Adjusting pressure to reach a target volume per atom in TaReTeSe3 (P3m1)

The aim is to find the pressure at which the volume per atom of TaReTeSe3 (P3m1) reaches 20.9 Å³, within 0.1 Å³, using PBE+D3(BJ) calculations in VASP 6.6.1. The available settings are 0, 1.5, 3 and 6 GPa, and runs at settings in between are not possible.

A first run at 3 GPa comes out at 20.4 Å³. At present the value is too low. Physics tells us that pressure lowers the volume per atom, so 1.5 GPa comes next. Its result is 20.9 Å³. The search is complete after two runs, since the value meets the tolerance.